I looked for the share of Be replaced by Mn that brings the transverse speed of sound of BeSe (zinc blende) to 3.595 km/s, within 0.090 km/s, using r2SCAN in VASP and trying one setting after another. Runs are possible only at 0, 25, 50, 75 and 100 %, so that is the set of settings to choose from.

The first setting was 25 %, with a result of 2.973 km/s. It was too low, and without a second point I had no idea which way to go, so I ran 75 % as well, giving 2.309 km/s. This was in the wrong direction, so I switched to 0 %, on the other side, and got 3.648 km/s. Since this lies within the tolerance, the search was complete after three runs.